At which share of Co replaced by Al does the lattice parameter c of LiCoO2 (R-3m) reach 14.3011 Å, within 0.0060 Å? We answer this with PET-OMat-S calculations in UPET. The settings available for the runs are 0, 33.3, 66.7 and 100 %, and no others.

We start at 33.3 % and get 14.2394 Å. This falls short of the target. A second run at 0 % shows how the value responds, giving 14.1361 Å. The linear estimate from the last two runs puts the target near 53 %. We run at 66.7 %, the closest setting available, and get 14.3049 Å. This meets the target of 14.3011 Å within the tolerance. The search is complete.